### Screening crystals of space group Pnma by their band gap

In this example we search among 12 crystals of space group Pnma. The goal is a band gap of 4.251 eV, within 0.200 eV. We run rev-vdW-DF2 calculations in Quantum ESPRESSO 7.5, one candidate after another.

Before we start, let us look at what is known. Earlier calculations provide the volume per atom of each candidate. The table lists them.

```json
[
  {"candidate": "PbF2", "volume per atom (Å³)": 16.078},
  {"candidate": "Sn2S3", "volume per atom (Å³)": 23.632},
  {"candidate": "BiSCl", "volume per atom (Å³)": 25.854},
  {"candidate": "BiSI", "volume per atom (Å³)": 30.864},
  {"candidate": "SbSeI", "volume per atom (Å³)": 32.073},
  {"candidate": "Sb2S3", "volume per atom (Å³)": 24.451},
  {"candidate": "SnCl2", "volume per atom (Å³)": 26.100},
  {"candidate": "SnICl", "volume per atom (Å³)": 31.416},
  {"candidate": "GeF2", "volume per atom (Å³)": 16.025},
  {"candidate": "CO2", "volume per atom (Å³)": 14.575},
  {"candidate": "BePbF4", "volume per atom (Å³)": 14.617},
  {"candidate": "SbSI", "volume per atom (Å³)": 30.085}
]
```

For crystals of space group Pnma, a larger volume per atom mostly goes with a smaller band gap. Earlier results show this. It helps us pick the next candidate.

Let us begin with Sn2S3. Its band gap is 0.472 eV.

The target is higher than this. We move to a crystal with a smaller volume per atom. That is CO2, at 14.575 Å³. The result is 6.445 eV.

By a straight line through the last two points, the target lies near 17.902 Å³ in volume per atom. PbF2 (16.078 Å³) is nearest and gives 4.297 eV.

This crystal is the one we wanted. The search ends after three runs.